The aim is to establish the biaxial strain in the (010) plane for which the density of Ga3Sb2P (Imm2) lies within 0.01 g/cm³ of 5.42 g/cm³. To this end, runs at several settings were made with WC in SIESTA. The available settings are restricted to -3.6, -2.4, -1.2 and 0 %, and no intermediate values can be computed.

The first run, at 0 %, gives 5.15 g/cm³. The next run uses -2.4 % and gives 5.33 g/cm³. This setting was chosen because the value so far was too low, and stretching a crystal usually lowers its density.

On a linear estimate from the preceding two runs, the target should be met near -3.6 %. The next run is at -3.6 %, the nearest setting available, and gives 5.41 g/cm³. This value lies within the tolerance, so no further runs are needed.

The runs described above are listed below in the order in which they were carried out.

```
strain (%)  density (g/cm³)
0                      5.15
-2.4                   5.33
-3.6                   5.41
```